### Finding the biaxial strain in the (100) plane that gives Si2GeSnO8 (Cmm2) a chosen volume per atom

For Si2GeSnO8 (Cmm2), the volume per atom is to be brought to 9.501 Å³ within 0.020 Å³ by choosing the biaxial strain in the (100) plane. Runs use PBEsol in VASP. No setting other than -1.6, -0.8, 0, +0.8 and +1.6 % can be run.

First run at +0.8 %: the result is 9.387 Å³. So far the result is too low. It is known that stretching a crystal usually gives it more volume. The search therefore moves to +1.6 %, which gives 9.508 Å³. That meets the target of 9.501 Å³ within the tolerance, so no further runs are needed.